Matching a required ionisation energy within films with (11-20) faces

This entry searches 9 films with (11-20) faces for an ionisation energy of 5.45 eV within 0.04 eV, calculating one candidate at a time by r2SCAN in VASP.

For each candidate, the table gives its band gap from earlier calculations.

```
candidate         crystal structure             film  band gap (eV)
ScCuTe2(11-20)                 P3m1            4.2 Å           1.31
MnZnS2(11-20)                  P3m1            5.8 Å           1.53
Si2Ge2SnC(11-20)               P3m1            7.6 Å           0.16
ZnAlAsSe(11-20)                 R3m            6.0 Å           1.35
Pb5Se2S3(11-20)                R-3m            8.5 Å           1.51
Mg2Cd3Te5(11-20)                R3m            6.9 Å           2.26
Si2GeSn(11-20)                  R3m  6.2 Å, H-capped           1.72
MgHgTeSe(11-20)                 R3m            6.7 Å           1.76
GaInP2(11-20)                  P3m1            4.0 Å           2.16
```

In earlier results for films with (11-20) faces, crystals with a larger band gap mostly had a higher ionisation energy. I rely on this when picking the next candidate. For GaInP2(11-20), the first candidate, the result is 5.87 eV. Too high. I therefore pick MnZnS2(11-20), whose band gap is smaller at 1.53 eV, and obtain 5.42 eV. This crystal meets the target of 5.45 eV, so the search ends here.